Finding the share of Sr replaced by Mg that gives SrO (rock salt) the wanted density

What we want is the share of Sr replaced by Mg at which SrO (rock salt) has a density of 3.925 g/cm³, give or take 0.060 g/cm³. To find it, we run PBEsol calculations in Quantum ESPRESSO. Before guessing, remember that the setting can only be 0, 25, 50 and 75 %, because those are the runs we are able to do.

We start at 25 % and get 4.728 g/cm³. Higher than we want. A single run can't show the direction, so we take 50 % next and get 4.328 g/cm³. From a linear estimate based on the last two runs, the target should be near 75 %, so the next run is at 75 %, the nearest available, giving 3.927 g/cm³. So we are within the tolerance of the target and can stop here.

Now lining up the runs in the order they were made gives the following table.

| share replaced (%) | density (g/cm³) |
|---|---|
| 25 | 4.728 |
| 50 | 4.328 |
| 75 | 3.927 |